Task: tune the pressure until ZrTaPb2O6 (P4/mmm) has a lattice parameter c of 4.08 Å, within 0.01 Å. All runs are optB88-vdW in CP2K. The available settings are limited to 0, 4, 8 and 12 GPa, and the answer must be sought among these.

First run at 0 GPa: 4.14 Å. With the value too high and knowing that pressure usually shortens the lattice parameters, we step over to 8 GPa. That run gives 4.08 Å. That matches 4.08 Å within the tolerance. Search finished.